I tried to determine the biaxial strain in the (001) plane at which CsPbCl3 (cubic perovskite) reaches a band gap of 1.839 eV, allowing a deviation of 0.010 eV. All runs were done with LDA in GPAW. All structures were taken from an earlier relaxation with PBE. Runs were possible only at -1.6, -0.8, 0, +0.8 and +1.6 %, so I had to choose from these values.

The first calculation was at −1.6 %, and the result was 1.735 eV.

The starting setting was already at the limit of the range, and the value was too low, so only one direction was left to search. The run with −0.8 % gave 1.841 eV.

That is close enough to the target of 1.839 eV, and the search ended after two runs.

If I interpolate between the runs, exactly 1.839 eV would be reached at about −0.815 %.